We are looking for a crystal with a band gap of 0.513 eV, give or take 0.100 eV, among 11 crystals that contain germanium. Each candidate is calculated in turn with PBEsol, using VASP. Before these calculations, all structures were relaxed with r2SCAN.

For guidance, the known mean atomic mass of each candidate:

```
candidate,structure,mean atomic mass (u)
Ta3Ge,Pm-3n,154
ScGeSbTe2Se2,I-4m2,93
Ge3N4,I-43d,39
Ge3N4,P6_3/m,39
HfSi2GeO8,P3m1,36
Zr2Pd12Si3Ge,P-6,90
SiGe,zinc blende,50
Nb3Ge,Pm-3n,88
SiGe,wurtzite,50
SiGeO4,P2/c,27
SiGe2Sn,Pm,73
```

Earlier results for crystals that contain germanium show that those with a higher mean atomic mass mostly have a smaller band gap, which guides the choice here.

A first run on Ge3N4 (P6_3/m) returns a band gap of 2.131 eV.

As the result is above the target, the next candidate should have a higher mean atomic mass. SiGe2Sn, at 73 u, comes out at 0.000 eV.

The value falls short, so we pick SiGe (zinc blende), with a lower mean atomic mass of 50 u. Result: 0.455 eV.

That matches the target of 0.513 eV. Search closed after three runs.